**Tuning the mean nearest-neighbour distance of Bi2Sb2Te3S3 (R3m) by biaxial strain in the (001) plane**

We search for the biaxial strain in the (001) plane at which the mean nearest-neighbour distance of Bi2Sb2Te3S3 (R3m) reaches 2.9341 Å within 0.0008 Å, computing each run with SevenNet-0+D3(BJ) in SevenNet 0.13.0. Runs are possible only at 0, +1, +2 and +3 %, and the search therefore stays within this set.

At 0 %, the first calculation yields 2.9181 Å. The current value is too low. Since stretching a crystal usually moves its atoms apart, the search moves to +1 %, which gives 2.9236 Å. A straight line through the last two runs reaches the target at about +2.9 %. The nearest available setting is +3 %, and it gives 2.9344 Å. This is close enough to the target of 2.9341 Å, and the protocol ends after three runs.